The biaxial strain in the (001) plane is sought at which KNbO3 (P4mm) has a band gap of 3.41 eV, with a tolerance of 0.01 eV. Calculations with HSE06@PBE in GPAW decide the question. All calculations use structures previously relaxed with LDA. Calculations are available only at the following settings: 0, +0.75, +1.5 and +2.25 %.

Starting at 0 %, the result is 3.51 eV. An extreme setting was used first and gave a value above the target. The search is thus confined to the settings on the opposite side, of which +1.5 % is taken next. It yields 3.41 eV. With this result the target of 3.41 eV is reached within the tolerance, and the search stops.